Biaxial strain in the (110) plane as a control on the density of KCl (rock salt)

At which biaxial strain in the (110) plane would the density of KCl (rock salt) come to 2.08 g/cm³, within 0.01 g/cm³? We answered this with PBEsol runs in Quantum ESPRESSO 7.5. Runs were possible only at -2, -1, 0, +1 and +2 %.

At 0 %, the first result was 2.06 g/cm³. -1 % came next and gave 2.08 g/cm³. It was chosen because the value had been too low and stretching a crystal usually lowers its density. The value was within the tolerance, which ended the search.